The question is at which share of Al replaced by In the mean nearest-neighbour distance of GaAlN2 (P3m1) reaches 1.91 Å, within 0.01 Å. Calculations with PBEsol in the unnamed code are used to answer it. It should be recorded that runs were possible at 0, 33.3, 66.7 and 100 % and at no other settings.

Starting at 33.3 %, the calculation yielded 1.93 Å. The value exceeds the target, and one run alone does not indicate the direction. A second run at 0 % gave 1.91 Å. The result agrees with the target of 1.91 Å within the tolerance, so no further runs are needed. The search took two runs.